This study searches 9 crystals of space group Pmmm for a Debye temperature of 366.35 K within 4.00 K. Each candidate is evaluated in turn with EAM as implemented in LAMMPS 22 Jul 2025. Known values of the mean atomic mass for all candidates are summarised as follows.

| candidate | mean atomic mass (u) |
|---|---|
| CoCu3 | 62 |
| FeNi2 | 58 |
| Fe2CoNi | 57 |
| Co3Ni7PdPt | 74 |
| FeCoPdPt | 104 |
| Fe2CoPt | 91 |
| Fe2CoPd | 69 |
| TaCuAgPt | 137 |
| Co2CuPt | 94 |

Earlier results for crystals of space group Pmmm indicate that those with a higher mean atomic mass mostly have a lower Debye temperature, and this trend guides the choice of candidates.

The first candidate, FeNi2, gives a Debye temperature of 577.33 K. With the value too high, a higher mean atomic mass is sought, and FeCoPdPt (104 u) is selected. It returns 302.64 K. A straight line through the last two results places the target at a mean atomic mass of about 93 u. Of the remaining candidates, Co2CuPt (94 u) comes closest and gives 295.18 K. With Co2CuPt, the result diverges from the target despite the rule of thumb, suggesting that factors other than the mean atomic mass also play a role. The search goes on. With the value too low, a lower mean atomic mass is sought, and Co3Ni7PdPt (74 u) is selected. It returns 368.40 K. Agreement with 366.35 K is achieved within the tolerance, identifying this crystal as the one sought.